## Finding the right effective electron mass among crystals that contain tin

The task: among 10 crystals that contain tin, find one whose effective electron mass is 0.21 mₑ, within 0.02 mₑ. We run PBE in SIESTA for one crystal at a time. Here is the band gap of each candidate, as found in earlier calculations.

| candidate | band gap (eV) |
|---|---|
| Mg2SiSnO6 (R3) | 3.005 |
| ZnSnO2 (Imma) | 1.541 |
| HfSnPb2O6 (I4/m) | 2.358 |
| Mg2SnO4 (spinel) | 1.728 |
| BaSn2PbO6 (Amm2) | 0.463 |
| MgNb2SnO8 (Amm2) | 1.858 |
| CaZr2SnO6 (P4/mmm) | 2.562 |
| GeSn2N4 (P2_1/m) | 0.311 |
| WSnO5 (Pm) | 0.605 |
| Si5SnC6 (Pm) | 0.893 |

Earlier results give us a rule of thumb for crystals that contain tin. When the band gap is larger, the effective electron mass is mostly larger too. This guides which candidate we try. Our first calculation is for GeSn2N4. It gives 0.10 mₑ. The result is too low. We move to a larger band gap and take WSnO5 (0.605 eV). It gives 0.55 mₑ. A straight line through the last two results puts the target at a band gap of about 0.383 eV. Of the crystals left, BaSn2PbO6 comes nearest, at 0.463 eV. It gives 0.20 mₑ. So the search ends here, after three runs. This is the crystal we wanted.